Search among films that contain scandium for a target band gap

Of 15 films that contain scandium, which reaches a band gap of 2.771 eV, within 0.100 eV? Calculations with PBEsol in VASP 6.6.1 answer this, one candidate at a time.

For each candidate, the mean nearest-neighbour distance from earlier calculations is:

| candidate | crystal structure | film | mean nearest-neighbour distance (Å) |
|---|---|---|---|
| YScIn2N4(11-20) | R-3m | 8.3 Å | 2.214 |
| LuSc2N3(10-10) | P-3m1 | 5.6 Å | 2.012 |
| ScInSO(11-20) | – | 7 Å, O at the surface | 2.175 |
| Sc2AlGa3N6(10-10) | P31m | 14.8 Å | 1.928 |
| Sc2Al2InN5(100) | C2/m | 8.8 Å | 2.009 |
| ScNbO4(001) | P2/c | 7.6 Å | 1.915 |
| Sc2CdPd2Sb(110) | – | 9 Å, Cd at the surface | 2.660 |
| YSc2N3(010) | Immm | 4.6 Å | 2.154 |
| ScAgGe(10-10) | P-62m | 9.8 Å | 2.671 |
| Y2ScAlN4(11-20) | – | 8 Å, Al at the surface | 1.998 |
| Y2Sc3N5(100) | C2/m | 14.2 Å | 2.185 |
| ScAlMgO4(11-20) | R3m | 8.1 Å | 1.899 |
| Sc3In2N5(010) | Immm | 4.5 Å | 2.179 |
| Sc2Al(10-10) | P6_3/mmc | 12.6 Å | 2.852 |
| ScAlN2(001) | I4_1/amd | 6.3 Å | 2.048 |

The choice is guided by earlier results for films that contain scandium: a larger mean nearest-neighbour distance usually comes with a smaller band gap.

The first candidate is Y2ScAlN4(11-20), with a band gap of 1.495 eV.

The value lies below the target, so ScAlMgO4(11-20) is chosen for its smaller mean nearest-neighbour distance, 1.899 Å. It yields 3.652 eV.

The last two results, joined by a straight line, suggest a mean nearest-neighbour distance of about 1.939 Å. The nearest candidate still available is Sc2AlGa3N6(10-10) at 1.928 Å. It gives 2.018 eV.

The value falls short of the target, so the next candidate has a smaller mean nearest-neighbour distance. ScNbO4(001), at 1.915 Å, gives 2.763 eV.

That is close enough to the target, and this crystal is the one looked for.